Setting the lattice parameter a of AlAs (zinc blende) by pressure

This section determines the pressure at which AlAs (zinc blende) has a lattice parameter a of 5.550 Å, within 0.004 Å, using GFN1-xTB in tblite 0.8.0. For this search, the permitted settings are 0, 1, 2 and 3 GPa and no others.

With the first setting, 3 GPa, the value is 5.505 Å.

It is known that pressure usually shortens the lattice parameters. As the current value is too low, the next setting is 2 GPa, and it gives 5.528 Å.

From a linear estimate through the last two runs, the target lies at about 1.0 GPa. The closest setting, 1 GPa, gives 5.552 Å.

This lies within the tolerance, and the search ends here.